Task: find which of 12 crystals that contain germanium has a minimum direct gap of 5.454 eV, within 0.200 eV. The minimum direct gap is calculated for one candidate at a time, with HSE06@PBE in GPAW. Structures were not relaxed in these runs. They had been relaxed earlier with rev-vdW-DF2.

The table lists the known mean atomic mass of each candidate.

```
candidate  structure  mean atomic mass (u)
Ge3Sn5O8          Cm                  58.7
GeI2       CdI2 type                 108.8
BaGeF4        P4/nmm                  47.7
GeSnSe2         Pma2                  87.3
GeF2        fluorite                  36.9
CdGe2Br6       P-3m1                  81.9
GeSnS2        P2_1/m                  63.9
Ge3SnI8         P3m1                 112.6
ZnCdGe2O4         Cm                  48.4
GeIBr           P3m1                  93.1
GeSnO2          Aem2                  55.8
GeSnS2        P4/nmm                  63.9
```

The choice follows a trend seen in earlier results. For crystals that contain germanium, those with a higher mean atomic mass mostly have a smaller minimum direct gap.

The first run is on GeSnS2 (P4/nmm). It gives 0.644 eV. The value falls short. A crystal with a lower mean atomic mass should help. GeF2, at 36.9 u, gives 5.519 eV. This crystal fits the target 5.454 eV. The search ends here, after two runs.